Let's find, for BaSrTiNbO6 (P4mm), the biaxial strain in the (001) plane at which the density is 6.195 g/cm³, allowing 0.020 g/cm³ either way. The calculations are done with PBEsol in VASP 6.6.1. The runs available to us cover -2.4, -1.2, 0, +1.2 and +2.4 %, and nothing in between.

Our first run is at +1.2 %, and it returns 5.892 g/cm³. Here is the reasoning. The value is too low, and stretching a crystal usually lowers its density. Following that, we pick 0 % and get 5.995 g/cm³. A linear estimate from the last two runs points to about -2.3 %. Taking the nearest available setting, -2.4 %, we get 6.199 g/cm³. That is within the tolerance, so we stop.